## Determination of the biaxial strain in the (001) plane that yields a prescribed mean nearest-neighbour distance in ZrTi7N8 (C2/m)

A sequence of runs with PBEsol in Quantum ESPRESSO 7.5 is carried out to identify the biaxial strain in the (001) plane at which the mean nearest-neighbour distance of ZrTi7N8 (C2/m) equals 2.087 Å within 0.001 Å. The settings considered here are restricted to -1, -0.5, 0, +0.5 and +1 %.

An initial run is made at +1 % and results in 2.098 Å. It is known that stretching a crystal usually moves its atoms apart. With the current value too high, the calculation was therefore repeated at 0 %, which yielded 2.090 Å. From a straight line through the two most recent results, the target is expected at about −0.37 %. The run is made at −0.5 %, the nearest available setting, and gives 2.087 Å. This lies within the tolerance, and the search was concluded after three runs.

All runs described above are listed in the table below in the order in which they were performed.

```
strain (%)  mean nearest-neighbour distance (Å)
1                                         2.098
0                                         2.090
−0.5                                      2.087
```